**Search among crystals of two elements for a crystal with a set band gap**

Among 10 crystals of two elements, a crystal with a band gap of 3.75 eV, within 0.20 eV, is sought. Candidates are calculated one after the other with r2SCANh in VASP 6.6.1.

The following table lists the volume per atom of the candidates, taken from earlier calculations.

| candidate | structure | volume per atom (Å³) |
|---|---|---|
| SrO | P6_3/mmc | 20.31 |
| KBr | CsCl type | 31.43 |
| CdSe | zinc blende | 28.94 |
| KCl | zinc blende | 43.14 |
| KBr | zinc blende | 50.17 |
| KCl | rock salt | 31.10 |
| CaSe | zinc blende | 35.27 |
| GaSb | zinc blende | 28.62 |
| KI | rock salt | 44.53 |
| RbCl | rock salt | 36.12 |

In choosing candidates, use is made of earlier results for crystals of two elements, in which a larger band gap was mostly found where the volume per atom was larger.

A first calculation was made for KI, giving 5.14 eV. That is too high, so the next candidate should have a smaller volume per atom: CaSe, with a volume per atom of 35.27 Å³. It gives 4.22 eV. From a straight line through the last two points, the target is expected at a volume per atom of about 30.54 Å³. The run was made for KCl (rock salt), whose volume per atom of 31.10 Å³ is closest, giving 6.53 eV. Contrary to the rule of thumb, KCl (rock salt) gave a value further from the target, which shows that the volume per atom does not decide the matter alone. The search was then continued. Since the result was too high, SrO was chosen next for its smaller volume per atom of 20.31 Å³. A value of 3.76 eV was obtained. This crystal is therefore taken to be the one sought, and the search is concluded after four runs.